In this exercise, the pressure is varied until the maximum zone-centre phonon frequency without LO shift of Si3Ge (R3m) equals 491 cm⁻¹ within 1 cm⁻¹. The values are calculated with PBE using GPAW. Runs may be carried out at 0, 0.5, 1 and 1.5 GPa, and at no other settings.

We begin at 0 GPa, which yields 482 cm⁻¹. The first run was placed at one end of the range of settings, and its result came out too low. Only settings on one side are left to try, so the search moves to 0.5 GPa, which gives 485 cm⁻¹. A straight line through the last two runs reaches the target at about 1.50 GPa. The nearest available setting is 1.5 GPa, which gives 491 cm⁻¹. The value 491 cm⁻¹, found at 1.5 GPa, satisfies the condition, and the search is complete after three runs.